The task is to pick, from 12 crystals that contain selenium, a crystal with an effective hole mass of 0.604 mₑ within 0.020 mₑ. We calculate the effective hole mass with WC in FLEUR, one candidate at a time. All structures were first relaxed with PBEsol and then used as they were.

The table below lists the minimum direct gap of each candidate, taken from earlier calculations.

| candidate | structure | minimum direct gap (eV) |
|---|---|---|
| RbLaSe2 | R-3m | 2.5 |
| MgZnSe2 | P-4m2 | 1.7 |
| MgZn2Se3 | P3m1 | 1.4 |
| BaCuSeF | P4/nmm | 1.3 |
| ZnCdSeS | R3m | 1.0 |
| CdSe | wurtzite | 0.5 |
| RbInSe2 | R-3m | 1.2 |
| VCu3Se4 | P-43m | 1.2 |
| MgSe | wurtzite | 2.5 |
| SrPb3Se2S2 | R-3m | 0.7 |
| CaPb3Se2S2 | R-3m | 0.6 |
| KLaSe2 | R-3m | 2.5 |

Since earlier results for crystals that contain selenium show that a larger minimum direct gap mostly goes with a larger effective hole mass, this trend serves as a guide in the search. We begin with CaPb3Se2S2, which gives 0.169 mₑ. That falls short, so a crystal with a larger minimum direct gap is next. For RbLaSe2, with a minimum direct gap of 2.5 eV, we find 0.606 mₑ. It matches the target of 0.604 mₑ, and the search stops with this crystal.